GaP (R-3m): reaching a target volume per atom by varying the biaxial strain in the (11-20) plane

This entry searches for the biaxial strain in the (11-20) plane at which GaP (R-3m) has a volume per atom of 20.36 Å³, within 0.03 Å³. All runs use PBEsol in the unnamed code. Runs are available only at -1, -0.5, 0, +0.5 and +1 %.

At 0 %, the first run gives 20.19 Å³. Current value: too low. It is known that stretching a crystal usually gives it more volume. That points to +1 %, which gives 20.50 Å³. The last two runs, joined by a straight line, point to about +0.55 %. The closest available setting is +0.5 %, which gives 20.34 Å³. This is within the tolerance. The search ends.